## Results of the effective electron mass search over crystals that contain lanthanum

Which of the 10 crystals that contain lanthanum has an effective electron mass of 0.398 mₑ, give or take 0.050 mₑ? I checked one candidate at a time with WC calculations in SIESTA. All structures had been relaxed beforehand with PBE. From calculations done before, the band gap of each candidate is as follows:

| candidate | structure | band gap (eV) |
|---|---|---|
| LaScAl2O6 | R32 | 3.7 |
| LaAl2BiO6 | R32 | 2.5 |
| LaYSc2O6 | Pm | 3.2 |
| Ba2LaNbS6 | C2/m | 0.6 |
| LaTaPb2O6 | R-3 | 2.7 |
| LaYAl2O6 | I-42m | 3.6 |
| La2YAl3O9 | P-3m1 | 3.1 |
| La2LuYO6 | P3m1 | 3.3 |
| LaY2Al3O9 | P-3m1 | 2.9 |
| LaLuAl2O6 | R32 | 4.8 |

Earlier results for crystals that contain lanthanum show that those with a larger band gap mostly have a larger effective electron mass as well, so I used that to guide the choice. I started with La2YAl3O9, which gave 0.511 mₑ. Too high, so I picked LaTaPb2O6, whose band gap of 2.7 eV is smaller. Its result was 0.445 mₑ. This one fits, and the search ended after two runs.